# Workflow record: band gap of CsPbIBr2 (P4/mmm) controlled by biaxial strain in the (100) plane

Runs with SCAN in VASP were made to find the biaxial strain in the (100) plane at which CsPbIBr2 (P4/mmm) had a band gap of 1.48 eV, within 0.01 eV. The geometries had been relaxed with a different method, PBEsol, prior to these calculations. Runs were possible only at the following settings: -0.8, 0, +0.8 and +1.6 %.

A first calculation was made at 0 %. The result was 1.53 eV.

The value was above the target. Since one run gave no direction, a second run followed at +0.8 %, giving 1.56 eV.

A straight line through the last two runs reached the target at about -1.33 %. The nearest setting available was -0.8 %, which gave 1.48 eV.

The tolerance was met at this point, and the search ended.